Target: a mean nearest-neighbour distance of 2.426 Å for TaCrS4 (P-6m2), within 0.002 Å, set by biaxial strain in the (0001) plane. Runs use rev-vdW-DF2 in VASP. Runs can be performed at 0, +1.5, +3 and +4.5 % and at no other setting.

The first run, at 0 %, gives 2.390 Å.

Because stretching a crystal usually moves its atoms apart, a value that is too low calls for a move to +1.5 %. That setting gives 2.402 Å.

By a straight line through the last two results, the target lies at about +4.5 %. Run at the nearest setting, +4.5 %: 2.427 Å.

This meets the target within the tolerance, and no further runs are needed.

The table lists every run above in the order in which it was made.

```
strain (%)  mean nearest-neighbour distance (Å)
0                                         2.390
1.5                                       2.402
4.5                                       2.427
```